This search covered 9 crystals of two elements and sought a density of 4.5 g/cm³, within 0.2 g/cm³. Each candidate was calculated individually with PBE using VASP.

The mean atomic mass, already known for every candidate, is listed in the following table.

```
candidate         mean atomic mass (u)
ZnSe (rock salt)                 72.18
Be2C3 (Pm-3m)                    10.81
Al2O3 (R32)                      20.39
SrCl2 (fluorite)                 52.84
Ir2Ru (P-3m1)                   161.84
LiP2 (P4/mbm)                    22.96
Al2H (Cmcm)                      18.32
In6O (R-3)                      100.70
ZrH (P6/mmm)                     46.12
```

Among crystals of two elements, a higher mean atomic mass had mostly gone with a higher density in earlier results, and this was used to select the next candidate.

1. The search started with Be2C3 and obtained 2.1 g/cm³.
2. This result was too low, so a crystal with a higher mean atomic mass was taken next: ZrH, with 46.12 u, gave 4.8 g/cm³.
3. To lower the result, we selected LiP2, whose mean atomic mass of 22.96 u was lower, and obtained 2.2 g/cm³.

The interval from 22.96 u to 46.12 u in mean atomic mass was indicated by the results and the search rule as the location of the wanted crystal. No untried candidate lay within it, so the search was closed. The closest computed value was that of ZrH, 4.8 g/cm³.